For HfSi3Ge2N8 (C2), which biaxial strain in the (001) plane gives a mean nearest-neighbour distance of 1.758 Å, within 0.001 Å? I find out by running PBEsol calculations in VASP. I can only run the calculations at -3, -2, -1 and 0 %, so the answer must be picked from these settings.

I start at 0 % and get 1.769 Å.

The value so far is too high. Since stretching a crystal usually moves its atoms apart, I know which side to search on, and I try -2 % next. It gives 1.758 Å. Close enough: the search finishes here, after two runs in total.